At what biaxial strain in its plane does the mean nearest-neighbour distance of Pb2SeS (single layer) reach 2.705 Å, within 0.001 Å? Calculations with LDA in VASP were used to find out. Calculations are available only at the following settings: 0, +0.5, +1 and +2 %.

The search begins at 0 %, which gives 2.712 Å.

The first run sat at one end of the available settings and its value came out too high. That leaves only the settings on one side, so the next run uses +1 %, which gives 2.705 Å. This is within the tolerance of the target, so the search stops here after two runs.